Finding the thickness of a film with (100) faces at which BaCu2As2 (I4/mmm) reaches a target mean nearest-neighbour distance

Calculations with PBEsol in the unnamed plane-wave code were used to determine the thickness of a film with (100) faces at which BaCu2As2 (I4/mmm) attains a mean nearest-neighbour distance of 2.5299 Å, within 0.0010 Å. Within this study, runs can be made at 4.2, 6.3, 8.4 and 10.5 Å and at no other setting.

Starting from 8.4 Å, we obtain 2.5560 Å.

To establish a direction after this too-high value, we calculated at 6.3 Å, obtaining 2.5376 Å.

Continuing beyond the previous setting to 4.2 Å gives 2.5300 Å.

No further settings were tried, as this value falls within the tolerance. The search thus required three runs.